Among 15 crystals that contain indium, one with a mean nearest-neighbour distance of 2.676 Å, within 0.040 Å, was sought. Each candidate was calculated in turn with r2SCAN in the unnamed code. The candidates, with their mean atomic mass as already known:

<table>
<tr><th>candidate</th><th>structure</th><th>mean atomic mass (u)</th></tr>
<tr><td>YGa9In2N12</td><td>P1</td><td>46.42</td></tr>
<tr><td>YIn4N5</td><td>C2/m</td><td>61.82</td></tr>
<tr><td>AlIn2BiAs2</td><td>Cm</td><td>102.57</td></tr>
<tr><td>InP</td><td>R-3m</td><td>72.90</td></tr>
<tr><td>AlIn3P4</td><td>P3m1</td><td>61.92</td></tr>
<tr><td>In2Cu2TeSeS2</td><td>P1</td><td>78.43</td></tr>
<tr><td>Ga2InB3P3N3</td><td>P31m</td><td>35.14</td></tr>
<tr><td>InAu</td><td>P4/mmm</td><td>155.89</td></tr>
<tr><td>AlIn5AsP5</td><td>P3m1</td><td>69.24</td></tr>
<tr><td>GaIn2As3</td><td>Imm2</td><td>87.35</td></tr>
<tr><td>ScInGe2O7</td><td>C2</td><td>37.91</td></tr>
<tr><td>In3Au12Sb</td><td>Fmm2</td><td>176.87</td></tr>
<tr><td>YGaIn2N4</td><td>I4/mmm</td><td>55.54</td></tr>
<tr><td>AlInBi2</td><td>Amm2</td><td>139.94</td></tr>
<tr><td>InCu2Sb</td><td>P-6m2</td><td>90.92</td></tr>
</table>

For crystals that contain indium, a higher mean atomic mass had mostly gone with a larger mean nearest-neighbour distance in earlier results, and this was used to decide which candidate to try. ScInGe2O7 came first and gave a mean nearest-neighbour distance of 1.810 Å. The result was too low. Next came AlInBi2, with a higher mean atomic mass of 139.94 u, which gave 3.016 Å. A linear estimate from the last two results pointed to a mean atomic mass of about 111.18 u. The nearest remaining candidate was AlIn2BiAs2 (102.57 u), which gave 2.583 Å. No untried candidate was found with a mean atomic mass between 102.57 u and 139.94 u, the range in which the results and the search rule placed the wanted crystal. The nearest value recorded was 2.583 Å, for AlIn2BiAs2. The search was closed at that point.